For WMoB4 (R-3m), we seek the biaxial strain in the (10-10) plane that yields a mean nearest-neighbour distance of 1.9322 Å to within 0.0005 Å, by means of PET-OMAD-S calculations in UPET. No settings other than -1.5, -0.75, 0, +0.75 and +1.5 % were included in the calculations.

An initial run at 0 % yields 1.9311 Å. The result to date is too low. It is established that stretching a crystal usually moves its atoms apart, so the search continues with +0.75 %, for which a value of 1.9323 Å is obtained. The target is reproduced within the tolerance, and the search terminates at this point.